The target is a volume per atom of 28.07 Å³ for Cs2LiInCl6 (P4/mmm), within 0.03 Å³. We calculate with PBEsol in VASP to locate the strain along [110] under uniaxial stress that gives it. Runs are available at 0, +1.2, +2.4 and +3.6 % and at no other setting.

Our first run uses 0 % and returns 28.01 Å³. The value so far is too low. Since stretching a crystal usually gives it more volume, the search moves to +2.4 %, which gives 28.26 Å³. With the target between the values at 0 % and +2.4 %, we try +1.2 %, between the two, and get 28.14 Å³. The search ends without a suitable setting. The target of 28.07 Å³ lies between the results for 0 % and +1.2 %, which are neighbours, but neither falls within the tolerance. The closest is 0 %, with 28.01 Å³, and a straight line between the two results reaches the target at about +0.6 %.